**Band gap of MgTiBi2O6 (R-3) as a function of biaxial strain in the (0001) plane**

Target: a band gap of 2.47 eV for MgTiBi2O6 (R-3), within 0.01 eV. Setting varied: biaxial strain in the (0001) plane. Method: PBEsol in VASP 6.6.1. Values are available at -3, -1.5, 0, +1.5 and +3 %. Other settings have no entries.

The first run, at −1.5 %, gives 2.44 eV. This is below the target, and the direction is not yet known. The next run is at −3 % and gives 2.38 eV. The last step led away from the target. We turn back and run at 0 %. This gives 2.47 eV. The target is met within the tolerance. The search ends after three runs.